Setting the strain along [0001] under uniaxial stress to match a wanted maximum zone-centre phonon frequency without LO shift for Al2GaInN4 (P3m1)

We want to find the strain along [0001] under uniaxial stress at which Al2GaInN4 (P3m1) has a maximum zone-centre phonon frequency without LO shift of 773.8 cm⁻¹, give or take 2.0 cm⁻¹. The runs use PBE in VASP. The set of settings that can be run is fixed to 0, +1, +2 and +3 %.

At 0 %, the first calculation comes out at 783.1 cm⁻¹.

With the first run at the end of the range already too high, every remaining candidate lies on one side. The workflow picks +2 % and obtains 762.9 cm⁻¹.

A linear estimate from the last two runs suggests +0.9 %. The nearest setting on offer is +1 %, and it gives 773.4 cm⁻¹.

The result falls within the tolerance, which completes the search.